### Finding the strain along [0001] under uniaxial stress at which AlCuAg (P3m1) reaches a given transverse strain

Which strain along [0001] under uniaxial stress gives AlCuAg (P3m1) a transverse strain of 0.75 %, to within 0.07 %? Calculations with EAM in LAMMPS are used to find out. Consider only -2.4, -1.2, +1.2 and +2.4 %, since runs at any other setting are not possible here.

We begin at +2.4 % and obtain -0.68 %. The value so far is too low. Since a crystal that is stretched in one direction usually shrinks across it, the next setting is +1.2 %. It gives -0.35 %. A straight line through the last two runs reaches the target at about -2.8 %. The nearest available setting is -2.4 %, which gives 0.78 %. Since this agrees with the target 0.75 % within the tolerance, the search stops here.